### A target maximum zone-centre phonon frequency without LO shift: choosing among crystals of space group C2

To find which of 16 crystals of space group C2 has a maximum zone-centre phonon frequency without LO shift of 989.4 cm⁻¹, within 30.0 cm⁻¹, we run PET-MAD-S 1.6 calculations in UPET 0.3.1 on one candidate at a time. The table below lists the bulk modulus of every candidate, taken from earlier calculations.

| candidate | bulk modulus (GPa) |
|---|---|
| B5As2P3 | 154.6 |
| Si2Ge3SnN8 | 213.5 |
| Si5C7 | 235.6 |
| Si3Ge3P8 | 65.0 |
| Re2N3F3 | 88.4 |
| Hf3WSi2 | 154.7 |
| Mg10TlCd | 39.6 |
| Sc4ZnCdSe8 | 26.6 |
| TaNb2CN2 | 265.9 |
| Mg10InTl | 40.3 |
| Al5Sb2AsN2 | 89.1 |
| TiWBi2O8 | 111.8 |
| TiTaSi3Ge | 147.3 |
| AlIn4As3N2 | 84.3 |
| Al3InCd2Se8 | 36.1 |
| TiNbSi3Ge | 142.1 |

Among crystals of space group C2, a higher bulk modulus mostly goes with a higher maximum zone-centre phonon frequency without LO shift, according to earlier results. This helps us choose. Candidate one is Mg10TlCd, and its maximum zone-centre phonon frequency without LO shift is 262.1 cm⁻¹. Too low. We pick a crystal with a higher bulk modulus, Si5C7 (235.6 GPa), and get 996.0 cm⁻¹. That is close enough to the target of 989.4 cm⁻¹, so this crystal is the answer.